### The lattice parameter c of SiO2 (rutile) as a function of share of Si replaced by Hf

For SiO2 (rutile), we search for the share of Si replaced by Hf that gives a lattice parameter c of 3.22 Å within 0.03 Å. The runs use r2SCAN in the unnamed plane-wave code. Calculations are available only at 0, 25, 50, 75 and 100 %.

Run one uses 25 % and gives 2.84 Å.

The value lies below the target. A second run, at 0 %, gives 2.67 Å and shows the direction.

A straight line through the last two runs reaches the target at about 81 %. The nearest available setting is 75 %. It gives 3.10 Å.

A straight line through the last two points meets the target near 96 %. We take 100 %, the nearest setting, which gives 3.22 Å.

It matches the target of 3.22 Å within the tolerance. No further runs are needed.